Using VASP 6.6.1 at the r2SCAN level, we search for the pressure that brings the density of SnSiO4 (Pmmm) to 5.90 g/cm³ within 0.02 g/cm³. Within this study, simulations are restricted to 0, 5, 10 and 20 GPa.

A first calculation at 0 GPa returns 5.79 g/cm³. At this stage the result is too low. It is known that pressure raises the density. The search therefore moves to 10 GPa, which yields 6.01 g/cm³. Following a straight line through the latest pair of runs points to roughly 5.0 GPa. The calculation at 5 GPa returns 5.90 g/cm³. Since this matches the target of 5.90 g/cm³ within the tolerance, no further runs are needed.